The aim is to find, among 12 crystals of space group P4/mmm, a crystal whose Debye temperature is 716.8 K to within 20.0 K. Candidates are calculated one after another using PET-MAD-S 1.6 in UPET.

For each candidate, the mean nearest-neighbour distance has already been calculated. These values are as follows.

| candidate | mean nearest-neighbour distance (Å) |
|---|---|
| VInPb2O6 | 2.101 |
| CsRbF2 | 2.921 |
| HfTi3C4 | 2.161 |
| InAu2Pd | 2.848 |
| NaSc2AgTe2Se2 | 2.881 |
| GaInN2 | 2.230 |
| Ti3NbN4 | 2.111 |
| HfPdGe2 | 2.800 |
| YHfRu2 | 2.839 |
| CsRbClF | 3.129 |
| CuAgCl2 | 2.674 |
| Ti4Al5Ag | 2.821 |

Earlier results for crystals of space group P4/mmm show that those with a larger mean nearest-neighbour distance mostly have a lower Debye temperature. This relation guides the choice of the next candidate.

The first candidate is YHfRu2, with a Debye temperature of 299.9 K.

The last value being too low, Ti3NbN4 follows, with a smaller mean nearest-neighbour distance of 2.111 Å. It returns 707.5 K.

With this result inside the tolerance, the crystal is identified and the search stops.